This section identifies a crystal among 14 crystals of four elements whose minimum direct gap equals 4.7 eV within 0.1 eV. Each candidate is calculated in turn with HSE06 in PySCF 2.15.1. Before computing these values, we optimize the structures with PBEsol.

The table below lists the mean atomic mass, which we know in advance for all candidates.

```
candidate,mean atomic mass (u)
Al2GaBSb4 (Pmm2),78
K2Ag2TeSe (P4mm),83
HgPb3SeS3 (Pm),125
ZnCdHgSe3 (P3m1),103
AlGaIn2As4 (Cm),78
Cd3TeSeS (P3m1),96
TaCu3Se3S (R3m),80
Al3BSb2As2 (Pmm2),61
ScAl2GaN4 (P-42m),28
Al2InAsP2 (I-4m2),51
Zn4TeSe2S (Pmm2),72
YAl2GaN4 (P-42m),34
Al2In2As3P (Pmm2),67
AlGaIn2P4 (Pm),56
```

The choice of candidates follows a trend seen in earlier results for crystals of four elements. In these, a higher mean atomic mass usually comes with a smaller minimum direct gap.

1. Al2InAsP2 comes first, with a calculated minimum direct gap of 2.5 eV.
2. This is too low, so we turn to a crystal with a lower mean atomic mass: ScAl2GaN4, with a mean atomic mass of 28 u, gives 4.7 eV.

With this result inside the tolerance, the search identifies this crystal and concludes after two runs.